### Finding the biaxial strain in the (0001) plane that gives BN (P6_3/mmc) a target density

Calculations with GFN1-xTB in tblite 0.8.0 are used to find at which biaxial strain in the (0001) plane the density of BN (P6_3/mmc) comes to 2.240 g/cm³, within 0.009 g/cm³. The choice of setting is limited to -4.5, -3, -1.5 and 0 %.

First run: -1.5 %, giving 2.302 g/cm³.

The last result is too high, and stretching a crystal usually lowers its density. The next setting is 0 %. It yields 2.242 g/cm³.

This value is within the tolerance of the target. The search took two runs in total.